**Finding the thickness of a film with (100) faces that gives ZnGeN2 (Pna2_1) a chosen surface energy**

Sought: the thickness of a film with (100) faces at which ZnGeN2 (Pna2_1) has a surface energy of 1.641 J/m², within 0.008 J/m². Calculations with PBEsol in GPAW. Calculations can be run at 5.4, 8.2, 10.9 and 13.6 Å and at no other settings.

Run 1 at 8.2 Å: 1.771 J/m².
The value is too high, and the direction is not yet known. A second run at 10.9 Å gives 1.795 J/m².
That step moved away from the target. At 5.4 Å, on the other side, the result is 1.641 J/m².
The search is complete after three runs, as this result lies within tolerance.